**Locating a given mean nearest-neighbour distance among crystals that contain zirconium**

Calculations with PBEsol in VASP 6.6.1 are used to find, among 9 crystals that contain zirconium, one whose mean nearest-neighbour distance equals 2.823 Å within 0.030 Å. One candidate is calculated at a time. The mean atomic mass of each candidate is already known and is listed below.

```
candidate,mean atomic mass (u)
LiZr2BiS6 (Pmm2),59.07
Zr6AlCoSb (P-62c),83.89
ZrTiGe2O8 (P2/m),34.36
ZrCrN2 (R-3m),42.81
Zr4Te3SeS4 (R3m),79.58
ZrOs (CsCl type),140.73
ZrMn2 (cubic Laves),67.03
ZrMoN2 (P-3m1),53.80
ZrHf2TiO8 (I-42m),52.01
```

For crystals that contain zirconium, earlier results indicate that mean atomic mass and mean nearest-neighbour distance mostly rise together. Candidates with a higher mean atomic mass are therefore expected to have a larger mean nearest-neighbour distance.

For ZrMoN2, the first crystal calculated, the mean nearest-neighbour distance is 2.207 Å.

Since the result is below target, Zr6AlCoSb is chosen for its higher mean atomic mass of 83.89 u. It gives 2.771 Å.

Too low, so the search moves to a higher mean atomic mass. ZrOs, with 140.73 u, gives 2.813 Å.

This crystal is the one that was sought, and the search ends here.